Determination of the biaxial strain in the (0001) plane at which AlGa5N6 (P3m1) attains a target volume per atom

The biaxial strain in the (0001) plane at which the volume per atom of AlGa5N6 (P3m1) reaches 11.912 Å³, within 0.030 Å³, was sought by calculations at the PBE level with CP2K. The accessible settings are restricted to -1.2, 0, +1.2 and +2.4 %, and no runs are possible at any other value.

The starting point was 0 %, for which 11.691 Å³ was found. A value that is too low has been obtained up to this point. Since stretching a crystal usually gives it more volume, the setting +2.4 % is selected next, and the result is 12.125 Å³.

According to a straight line through the last two runs, the target lies at about +1.2 %. The closest setting available, +1.2 %, gave 11.905 Å³. This lies within the tolerance, and the search is ended.